Using PBEsol in VASP 6.6.1, I searched for the share of Mg replaced by Zn at which MgO (rock salt) has a maximum zone-centre vibration frequency of 496.5 cm⁻¹, within 4.0 cm⁻¹. As for the grid, it covers 0, 25, 50, 75 and 100 % and nothing in between, since no other settings could be run.

Starting at 25 %, the result is 516.7 cm⁻¹.
That is too high, and one run doesn't show which way to go, so the second run is at 75 %. It gives 474.6 cm⁻¹.
Drawing a straight line through the last two points puts the target near 49 %. At 50 %, the closest setting available, the result is 498.5 cm⁻¹.
That matches 496.5 cm⁻¹ within tolerance, so the search is done.

Here are all the runs described above, in the order I made them:

| share replaced (%) | max. vibration at Γ (cm⁻¹) |
|---|---|
| 25 | 516.7 |
| 75 | 474.6 |
| 50 | 498.5 |